### Searching among point defects in crystals that contain silicon for a chosen gap between filled and empty levels

The search covers 10 point defects in crystals that contain silicon, with the goal of a gap between filled and empty levels of 1.7 eV within 0.1 eV. One candidate at a time is calculated with r2SCAN, run in VASP 6.6.1. For each candidate, the distance to the site's neighbours has been computed before. The following table lists these values.

```
candidate   crystal structure                      defect  mean distance to neighbours (Å)
Mg3ZnSi4N8                 P1                     6.25% O                            1.727
Zn2SiO4                 I-42d  In-doped, cell of 28 atoms                            2.038
Mg2SiGeN4                P2_1  Bi-doped, cell of 32 atoms                            2.451
Si                       Cmcm  Bi-doped, cell of 60 atoms                            2.660
SiO2                       C2                     4.17% N                            1.678
SiSn              zinc blende  Sb-doped, cell of 32 atoms                            2.645
Si3Ge2SnN8                 C2  In-doped, cell of 28 atoms                            2.095
Si5SnN8                    Pm                     6.25% O                            1.681
Si4Ge7Sn                 P3m1   B-doped, cell of 36 atoms                            2.205
Si10GeSn                   Cm                       10% P                            2.344
```

Earlier results for point defects in crystals that contain silicon show that those with a larger distance to the site's neighbours mostly have a smaller gap between filled and empty levels. This trend guides the choice of the next candidate.

Starting with Si5SnN8 with 6.25% O, we obtain 0.5 eV. The value is below the target. The next candidate therefore has a smaller distance to the site's neighbours: SiO2 with 4.17% N, at 1.678 Å, gives 1.7 eV. That value is close enough to the target of 1.7 eV, so this crystal is the one sought.